# Matching a target band gap among crystals that contain sulfur

Calculations with PBE in Quantum ESPRESSO 7.5 were made for one candidate after another, to find among 14 crystals that contain sulfur one with a band gap of 0.69 eV within 0.07 eV.

The formation energy of each candidate was known from earlier calculations and is listed in the table below.

\begin{tabular}{lrr}
\hline
candidate & structure & formation energy (eV/atom) \\
\hline
NaBiS2 & Fdd2 & -0.734 \\
BeAu4S6 & R-3m & -0.062 \\
CaIrS2O & Cmcm & -1.096 \\
SnPb3Te2S2 & P4/mmm & -0.371 \\
Cd5Te2Se2S & Cm & -0.540 \\
BaNa4S2Cl2 & P4/mmm & -1.482 \\
Li2ZnSnS4 & Pmn2\_1 & -0.909 \\
Mg4TeSeS2 & R3m & -1.204 \\
Cd2SeS & R-3m & -0.483 \\
Ge2SeS & R-3m & -0.208 \\
Ge6Te3Se2S & C2/m & -0.125 \\
CoSbS & Pmn2\_1 & -0.336 \\
Zn6TeS5 & P3m1 & -0.709 \\
Hg8Te3SeS4 & P3m1 & -0.106 \\
\hline
\end{tabular}

Earlier results for crystals that contain sulfur had shown that those with a higher formation energy mostly had a smaller band gap. This guided the choice of candidates.

Calculation began with NaBiS2, whose band gap came out at 1.22 eV. Since the value was above the target, the search moved to a higher formation energy with Cd2SeS, at -0.483 eV/atom, which gave 0.00 eV. The linear estimate from the last two results pointed to a formation energy of about -0.625 eV/atom, and Zn6TeS5, whose formation energy was -0.709 eV/atom, came closest of the remaining crystals. It gave 0.18 eV. After three runs, the search was closed with no crystal found. The guiding rule and the earlier results placed the formation energy of the wanted crystal between -0.734 eV/atom and -0.709 eV/atom. No candidate left to try lay in this interval. The nearest value obtained was 0.18 eV, for Zn6TeS5.